### Share of Ga replaced by Al required for a target mean nearest-neighbour distance in CaGa4O7 (C2/c)

This search finds the share of Ga replaced by Al for which CaGa4O7 (C2/c) reaches a mean nearest-neighbour distance of 1.834 Å, with a tolerance of 0.004 Å. Runs use PBE in CP2K. Permitted settings for the runs are 0, 25, 50, 87.5 and 100 %. Intermediate values are not available.

The search begins at 25 %, with a result of 1.861 Å. Above target, direction unknown. Next run at 87.5 %: 1.816 Å. A linear estimate from the last two runs puts the target at about 62 %. The run at 50 %, the closest setting, gives 1.831 Å. This meets the target: 50 % gives 1.831 Å, after three runs.